Goal: an in-plane stress of -5.285 GPa for SnGeSiC (Cm), within 0.500 GPa, set by biaxial strain in the (001) plane. All runs are PET-MAD-S 1.6 calculations in UPET. Permitted settings for the runs are -3, -1.5, +1.5 and +3 %. Intermediate values are not available.

The first run, at +1.5 %, gives 2.579 GPa. The current value is too high, and more stretching needs more tensile stress. The search therefore moves to -3 %. The result there is -5.585 GPa. The search ends at -3 %: -5.585 GPa meets -5.285 GPa, after two runs. Exactly -5.285 GPa corresponds to roughly -2.83 %, by interpolation between the runs.